## Tuning the lattice thermal conductivity at 300 K of Mg4ZnO5 (I4/mmm) through the biaxial strain in the (001) plane

Our task concerns Mg4ZnO5 (I4/mmm). We look for the biaxial strain in the (001) plane at which its lattice thermal conductivity at 300 K is 18.79 W/(m K), within 0.70 W/(m K). The calculations use PBEsol and run in VASP. Keep in mind that only a few settings are available. They are -1.2, 0, +1.2 and +2.4 %.

Our starting point is 0 %. There the calculation gives 20.05 W/(m K).

The result is above the target. We do not yet know the direction to move. We try −1.2 % and get 22.89 W/(m K).

This step made things worse. We try the opposite side instead, at +1.2 %. There we obtain 16.60 W/(m K).

The settings 0 % and +1.2 % are neighbours. The target of 18.79 W/(m K) lies between their results. Neither result is within the tolerance, though. The closer one is 0 %, with 20.05 W/(m K). A straight line between the two results reaches the target at about +0.4 %.